### Target work function of HfTiSi2 (P2_1/m) and the corresponding thickness of a film with (010) faces

The aim is to establish, by PBE calculations in Quantum ESPRESSO 7.5, the thickness of a film with (010) faces at which the work function of HfTiSi2 (P2_1/m) equals 4.16 eV to within 0.02 eV. Calculations can only be run at the following settings: 3.7, 5.6, 7.4 and 9.3 Å.

A first calculation at 5.6 Å yields 3.94 eV. The result falls short of the target, but one run cannot show the trend. A second run at 9.3 Å gives 3.72 eV. That moved away from the target, so we went the other way, to 3.7 Å, which gives 4.16 eV. 3.7 Å gives 4.16 eV, which satisfies the target. In total, three runs were needed.

The following table summarises every run, in the sequence in which each was made.

| thickness (Å) | work function (eV) |
|---|---|
| 5.6 | 3.94 |
| 9.3 | 3.72 |
| 3.7 | 4.16 |